## Effect of biaxial strain in the (0001) plane on the mean nearest-neighbour distance of CoNi5O6 (P-3m1)

The aim is the biaxial strain in the (0001) plane giving CoNi5O6 (P-3m1) a mean nearest-neighbour distance of 2.063 Å, within 0.001 Å, found by AM05 calculations in VASP 6.6.1. The computed data cover only the settings -1.2, 0, +1.2 and +2.4 %.

At +2.4 % the result is 2.069 Å. With the current value too high, the search moves to 0 %, because stretching a crystal usually moves its atoms apart. This setting gives 2.057 Å. A linear estimate places the target at about +1.2 %. The run at the nearest setting, +1.2 %, yields 2.063 Å. This is within the tolerance of the target, and the search ends.